Using SevenNet-0 in SevenNet 0.13.0, the bulk modulus is calculated candidate by candidate until one of the 10 crystals of three elements comes within 6 GPa of 194 GPa. Listed below is the mean nearest-neighbour distance of the candidates, as found in earlier calculations.

```
candidate,structure,mean nearest-neighbour distance (Å)
MgAuSn,P6_3mc,2.802
Fe2Sb2O7,C2/m,1.953
LuTaS4,P-4m2,2.618
Lu3Sc5Te,P-62m,3.110
Ni3Sn2Sb2,C2/m,2.621
TaNbMn4,F-43m,2.551
YGaPb,P-62m,2.979
SiCO4,F-43m,1.416
Ti6AlSn,P-3m1,2.843
Zn5Te4Se,R3m,2.618
```

The choice of candidates follows a pattern seen in earlier results for crystals of three elements: a larger mean nearest-neighbour distance mostly comes with a lower bulk modulus.

1. Starting with Zn5Te4Se, the calculation gives 45 GPa.
2. That is too low, so a crystal with a smaller mean nearest-neighbour distance comes next: SiCO4, with 1.416 Å. It gives 195 GPa.

With this result, the search has found its crystal.